Finding the share of Zr replaced by Hf at which La2Zr2O7 (Fd-3m) reaches a target mean nearest-neighbour distance

Calculations at the r2SCAN level in the unnamed plane-wave code were used to locate the share of Zr replaced by Hf at which La2Zr2O7 (Fd-3m) attains a mean nearest-neighbour distance of 2.1668 Å, to within 0.0010 Å. Runs can be carried out only at 0, 25, 50, 75 and 100 %, with no intermediate settings.

We began at 25 %, which yields 2.1644 Å. This falls below the target, so a second run at 0 % was needed to see which way to proceed, and it gives 2.1698 Å. Although the target of 2.1668 Å falls between the results for 0 % and 25 %, which are neighbours among the available settings, neither lies within the tolerance. We therefore report 25 % as the closest setting, with 2.1644 Å. A straight line through the two results crosses the target at about 14 %.